At which biaxial strain in the (100) plane does the density of Mg4Si2GeSnO12 (P1) come to 3.652 g/cm³, within 0.006 g/cm³? This is determined here with PBEsol calculations carried out in VASP. It should be kept in mind that the runs are restricted to the settings -1, 0, +1 and +2 %.

The search begins at 0 %, where the result is 3.741 g/cm³.
So far the value is too high. Since stretching a crystal usually lowers its density, the next setting should lie on the side that corrects this, and +1 % was chosen. It gave 3.698 g/cm³.
The last two runs define a straight line that crosses the target at about +2.1 %. Of the available settings, +2 % is closest, and it yields 3.651 g/cm³.
The value now agrees with the target of 3.652 g/cm³ within the tolerance, and the search is complete after three runs.